At which biaxial strain in the (001) plane the volume per atom of AlGaO3 (Cm) reaches 9.59 Å³, within 0.03 Å³, is determined below by a series of PET-OMAD-S calculations in UPET. The available runs are restricted to the settings -4.5, -3, -1.5 and 0 %.

Starting at 0 %, the calculation returns 10.00 Å³. The last value was too high. Because stretching a crystal usually gives it more volume, the search continued at -1.5 %, where the value is 9.79 Å³. A straight line through the last two runs reaches the target at about -2.9 %. The nearest available setting is -3 %, which gives 9.60 Å³. With this result the target of 9.59 Å³ is met within the tolerance, and the search ends.